### Which of the crystals that contain oxygen has the band gap we want

The question was which of 10 crystals that contain oxygen comes to a band gap of 2.6 eV, within 0.2 eV. I calculated the band gap one candidate at a time with r2SCAN+D3(BJ) in GPAW 26.7.0. Earlier calculations give the formation energy for every candidate, and I have collected these in the following table.

| candidate | structure | formation energy (eV/atom) |
|---|---|---|
| CaO | rock salt | -3.27 |
| CuGeH12N2O6 | P-1 | -0.90 |
| TiAs2O6F2 | P-3m1 | -1.99 |
| MgGeO3 | Pnma | -2.31 |
| ZnSn5O6 | Pm | -1.35 |
| As2O3 | Fdd2 | -1.22 |
| ZnCdH4O4 | P2/m | -1.20 |
| MoO2 | P-3m1 | -1.67 |
| ScHO2 | R-3m | -2.79 |
| CdSn5O6 | Pm | -1.32 |

Since earlier results for crystals that contain oxygen show that a higher formation energy mostly comes with a smaller band gap, I let this guide the choice. My first choice was As2O3, and its band gap turned out to be 3.9 eV. To bring the value down, the next candidate needed a higher formation energy, so I took CuGeH12N2O6 (-0.90 eV/atom), which gave 1.6 eV. On a straight line through the previous two points the target falls at a formation energy of about -1.04 eV/atom. Taking the nearest candidate left, ZnCdH4O4 (-1.20 eV/atom), gave 2.6 eV. That makes this crystal the one being looked for, and the search stops here.